Using SevenNet and SevenNet-0+D3(BJ), a series of runs was performed on ZnCdSn2O4 (P4mm) to locate the pressure at which its density equals 6.9 g/cm³ within 0.1 g/cm³. Results can be obtained at 0, 1.5, 3 and 6 GPa, but not at intermediate or further settings.

Starting at 1.5 GPa, the calculation returns 6.7 g/cm³. So far the value is too low. It is known that pressure raises the density. The search therefore continues with 6 GPa, and the result is 7.2 g/cm³. A straight line through the last two runs reaches the target at about 3.3 GPa. The nearest available setting, 3 GPa, gives 6.9 g/cm³. This value meets the target within the tolerance, and the search is therefore complete.